For SrZrTi2O6 (P4/mmm), the pressure is sought that gives a density of 5.405 g/cm³ to within 0.020 g/cm³. Each setting is evaluated with PBEsol in VASP. Calculations are available only at 0, 4, 8 and 12 GPa, so the question can be answered only for these settings.

At 8 GPa, the initial calculation yields 5.610 g/cm³. As the result is too high and pressure raises the density, the search moves to 0 GPa. That run gives 5.402 g/cm³.

With 5.402 g/cm³ at 0 GPa, the target of 5.405 g/cm³ is met, and two runs were needed. An interpolation between the calculated points places exactly 5.405 g/cm³ at about 0.12 GPa.